### Finding the biaxial strain in the (0001) plane at which Rh3Pb2S2 (R-3m) reaches a target density

We look for the biaxial strain in the (0001) plane that brings the density of Rh3Pb2S2 (R-3m) to 10.30 g/cm³ (tolerance 0.02 g/cm³), using PBEsol in GPAW. Runs are possible only at -2, -1, 0, +1 and +2 %.

Starting at 0 %, the calculation returns 10.06 g/cm³.

The current result is too low. It is known that stretching a crystal usually lowers its density. This points to −2 %, which gives 10.31 g/cm³. The value falls within the tolerance. No further run is needed.